The question is at what biaxial strain in the (0001) plane the maximum zone-centre phonon frequency without LO shift of MoS2 (P6_3/mmc) equals 455.60 cm⁻¹, give or take 1.00 cm⁻¹. Each run is a PBE+D3(BJ) calculation in VASP 6.6.1. Keep in mind that runs are restricted to -3, -1.5, 0, +1.5 and +3 %.

Run one is at 0 % and yields 469.46 cm⁻¹. The value is above the target. To see which way the setting acts, we try −1.5 % and get 475.40 cm⁻¹.

A linear estimate from the last two points puts the target near +3.5 %. We run the closest available setting, +3 %, and get 455.16 cm⁻¹. That is within the tolerance, so the search stops here.